## Finding a given effective electron mass within crystals of space group P-4m2

Among 8 crystals of space group P-4m2, one with an effective electron mass of 0.09 mₑ, within 0.01 mₑ, is sought. Each candidate gets a separate SCAN calculation in VASP. The crystal structures were relaxed beforehand with r2SCAN. The table lists the minimum direct gap for each candidate, taken from earlier calculations.

```json
[
  {"candidate": "TiGeO4", "minimum direct gap (eV)": 2.678},
  {"candidate": "ZrGeO4", "minimum direct gap (eV)": 1.583},
  {"candidate": "MgZn2PbTe4", "minimum direct gap (eV)": 1.572},
  {"candidate": "MgZn2CdTe4", "minimum direct gap (eV)": 1.515},
  {"candidate": "HfGeO4", "minimum direct gap (eV)": 1.688},
  {"candidate": "Hf3SnO8", "minimum direct gap (eV)": 3.261},
  {"candidate": "MgZn2HgTe4", "minimum direct gap (eV)": 0.937},
  {"candidate": "ZrHf3O8", "minimum direct gap (eV)": 4.934}
]
```

Within crystals of space group P-4m2, earlier results indicate that the effective electron mass is mostly larger where the minimum direct gap is larger. This guides which candidate comes next. The search starts with MgZn2PbTe4, which gives 0.25 mₑ. This is too high, so the next candidate has a smaller minimum direct gap: MgZn2HgTe4, at 0.937 eV. It gives 0.09 mₑ. That matches the target of 0.09 mₑ, so this is the crystal sought. The search ends after two runs.